At what pressure does the volume per atom of In2AuSb2 (P-3m1) come to 24.5 Å³, within 0.1 Å³? Calculations with SevenNet-l3i5 in SevenNet answer this. The runs are restricted to 0, 0.5, 1 and 2 GPa.

The first run, at 0 GPa, gives 25.6 Å³.

The value so far is too high. Since pressure lowers the volume per atom, the next run uses 0.5 GPa, which gives 25.3 Å³.

A linear estimate places the target at about 1.83 GPa. The run at the nearest setting, 2 GPa, yields 24.5 Å³.

The result matches the target of 24.5 Å³ within the tolerance, so the search ends after three runs.